Question: which biaxial strain in the (110) plane gives AlPt3 (Cu3Au type) an in-plane stress of -6.56 GPa, to within 0.60 GPa? Runs with GPAW at the r2SCAN level settle it. We can run at -1.6, -0.8, +0.8 and +1.6 % and at no other setting.

Starting at +0.8 %, we obtain 3.14 GPa. -1.6 % is run next, because the value is too high and more stretching needs more tensile stress. It gives -6.40 GPa. That is within tolerance, so no further run is needed. The search took two runs.